From 9 crystals of four elements, a crystal is to be identified whose band gap is 2.639 eV, within 0.080 eV. The band gap is obtained one candidate at a time from PBEsol+D3 calculations in SIESTA. Prior to the calculations, each crystal structure had been relaxed with PBEsol. The following table gives the mean atomic mass of all candidates, as known beforehand.

```
candidate            mean atomic mass (u)
LiGa2AgS4 (I-42m)                   47.81
NaLiAl2Se4 (C222_1)                 49.97
Al3B2SbAs4 (Cm)                     52.40
MgCdSn2O6 (R3)                      47.01
AlGa5As4P2 (R3)                     61.44
Zn6Cd2SeS7 (P3m1)                   57.53
AlGa2As2P (P3m1)                    57.87
La2AlGaO6 (P4/mmm)                  47.05
LaAl2BiO6 (P4/nbm)                  49.78
```

The choice is guided by earlier results for crystals of four elements: where the mean atomic mass is higher, the band gap mostly takes a smaller value. Starting with AlGa2As2P, the calculated band gap is 1.156 eV. The value is too low. Taking NaLiAl2Se4 next, whose mean atomic mass is 49.97 u and thus lower, gives 2.612 eV. As this agrees with the target value of 2.639 eV within the tolerance, this crystal is the one sought.